## Picking one of the crystals of three elements by its band gap

This search covers 10 crystals of three elements. The target is a band gap of 0.7 eV, within 0.1 eV. We run HSEsol in the unnamed code for one candidate at a time. We did not relax the structures with the same method. The relaxation was done before, with r2SCAN. For every candidate, the mean atomic mass is known in advance. Here it is.

<table>
<tr><th>candidate</th><th>structure</th><th>mean atomic mass (u)</th></tr>
<tr><td>Cd2BiCl</td><td>R3m</td><td>117.31</td></tr>
<tr><td>GaIn2As3</td><td>I-4m2</td><td>87.35</td></tr>
<tr><td>GaIn3Te4</td><td>I-42m</td><td>115.57</td></tr>
<tr><td>Si2Ge2Sn</td><td>Cm</td><td>64.03</td></tr>
<tr><td>Hg2SeS</td><td>I-42d</td><td>128.05</td></tr>
<tr><td>Hf2AlN</td><td>P6_3/mmc</td><td>99.49</td></tr>
<tr><td>CdHg2S3</td><td>Cmc2_1</td><td>101.63</td></tr>
<tr><td>TaInS2</td><td>P-6m2</td><td>89.97</td></tr>
<tr><td>AlGa2N3</td><td>C2/m</td><td>34.74</td></tr>
<tr><td>Ga5Sb3As2</td><td>Imm2</td><td>86.37</td></tr>
</table>

Which candidate comes next? For crystals of three elements, earlier results help. A higher mean atomic mass there mostly means a smaller band gap.

The first candidate is Hg2SeS. The calculation gives 0.0 eV. The value is below the target. So the next crystal should have a lower mean atomic mass. Hf2AlN has 99.49 u, and it gives 0.0 eV. The result is too low, so we go to a lower mean atomic mass. The next candidate is Si2Ge2Sn (mean atomic mass 64.03 u). We get 0.7 eV. So this crystal is the one we wanted. We stop.